We seek a crystal among 9 crystals that contain silicon with a band gap of 7.2 eV, within 0.3 eV. The band gap is computed for one candidate at a time. The calculations use HSE03 in VASP 6.6.1. The crystal structures were relaxed beforehand with r2SCAN. The mean atomic mass is known for all candidates. The table gives it.

| candidate | structure | mean atomic mass (u) |
|---|---|---|
| MoSiGe | P3_212 | 65.55 |
| TiSiC2 | P6_3mc | 24.99 |
| Si2CO6 | C2 | 18.24 |
| CuSiSN | P6_3mc | 34.42 |
| Zr2SiGeO8 | Imm2 | 34.26 |
| ZrPdSi | Pnma | 75.24 |
| SiGe7 | Cmm2 | 67.06 |
| SiGe7 | P-4m2 | 67.06 |
| KSi2BO6 | P2_12_12_1 | 20.21 |

Earlier results for crystals that contain silicon show a pattern. Those with a higher mean atomic mass mostly have a smaller band gap. This guides the choice.

The search begins with SiGe7 (Cmm2). It gives 0.4 eV. The value falls short of the target. We pick a lower mean atomic mass. Si2CO6 has 18.24 u and yields 8.1 eV. The last two results define a straight line. It reaches the target at a mean atomic mass of roughly 23.95 u. The nearest candidate left is TiSiC2, at 24.99 u, which gives 1.8 eV. A linear estimate asks for a mean atomic mass of about 19.20 u. Of the remaining crystals, KSi2BO6 is nearest, with 20.21 u. This gives 7.1 eV. This crystal is the one we were looking for. The search ends.